### Search among crystals that contain rubidium for a specified band gap

Among 12 crystals that contain rubidium, a crystal with a band gap of 3.6 eV (tolerance 0.4 eV) is sought. Candidates are calculated one after the other with HSE03 using VASP. The calculations were performed on structures previously relaxed at the PBEsol level. Each candidate is listed with its mean atomic mass, which is known beforehand.

| candidate | structure | mean atomic mass (u) |
|---|---|---|
| Cs2Rb2CuIrC4 | P3m1 | 74 |
| CsRbZrI6 | F-43m | 119 |
| RbSr2AsBr2 | P-6m2 | 83 |
| CsRbSnCl6 | R-3m | 61 |
| CsRbHfI6 | F-43m | 129 |
| CsRbSnI6 | F-43m | 122 |
| Rb2InAgBr6 | Fm-3m | 87 |
| Cs3RbCuIrC4 | P3m1 | 79 |
| RbKMg2F6 | Fm-3m | 29 |
| RbH | rock salt | 43 |
| RbMgF3 | cubic perovskite | 33 |
| Rb4WS4 | P-43m | 73 |

Among crystals that contain rubidium, those with a higher mean atomic mass have mostly been found to have a smaller band gap. The choice is guided accordingly.

1. The first candidate is RbSr2AsBr2, and its band gap comes out as 1.0 eV.
2. The value falls short of the target. Next, CsRbSnCl6 is chosen for its lower mean atomic mass (61 u), and 3.6 eV is obtained.

This crystal is accordingly taken as the one that was looked for, and no further crystals are examined.